### Selecting from crystals of space group P3m1 that contain carbon by elastic constant C11

Which of 16 crystals of space group P3m1 that contain carbon has an elastic constant C11 of 192.4 GPa, within 20.0 GPa? The elastic constant C11 is calculated for one candidate at a time with PET-MAD-S 1.6 in UPET.

For each candidate, the formation energy has already been calculated. These values are as follows.

```
candidate   formation energy (eV/atom)
GePb2C                            0.98
Zr2TaSi3C6                       -0.16
HfMoC                            -0.53
Si4SnC5                          -0.01
Si7SnC8                          -0.12
AlWCN                            -0.33
TaNb2CN2                         -1.08
NbW3CN3                          -0.42
ZrV5CN5                          -1.13
GeSn2C                            0.62
Ta2GeSnC2                         0.30
BaZn2TeC                         -0.16
Nb2MoCN2                         -0.90
Si4SnPbC4                         0.28
TiTaNbC3                         -0.86
Ru2Mo2P3C                        -0.22
```

Previous calculations on crystals of space group P3m1 that contain carbon show that a lower elastic constant C11 is mostly found together with a higher formation energy. The next candidate is chosen with this in mind. For the first candidate, NbW3CN3, the elastic constant C11 comes out as 478.4 GPa. The last value being too high, GeSn2C follows, with a higher formation energy of 0.62 eV/atom. It returns 117.8 GPa. On a linear estimate from the last two results, a formation energy of roughly 0.40 eV/atom is required. The nearest remaining candidate is Ta2GeSnC2, at 0.30 eV/atom, which yields 181.9 GPa. This crystal therefore meets the requirement, and the search concludes after three runs.